For ZrOs (CsCl type), we searched for the thickness of a film with (110) faces at which the work function equals 4.323 eV to within 0.009 eV, using r2SCAN as implemented in the unnamed plane-wave code. Runs could be performed only at 7, 9.3, 11.6 and 13.9 Å.

We started at 7 Å, which gives 4.488 eV. Because the first run was made at an extreme setting and its value came out too high, the search can move in one direction only. With 9.3 Å, the result is 4.424 eV. The value approached the target without reaching it, so the next run is further along, at 11.6 Å. This yields 4.391 eV. The last step helped but was not large enough. A run further on, at 13.9 Å, gives 4.318 eV. With this, the target of 4.323 eV is met within the tolerance, and the search is finished after four runs.

For reference, every run discussed so far is collected in the following table in the order it was made.

| thickness (Å) | work function (eV) |
|---|---|
| 7 | 4.488 |
| 9.3 | 4.424 |
| 11.6 | 4.391 |
| 13.9 | 4.318 |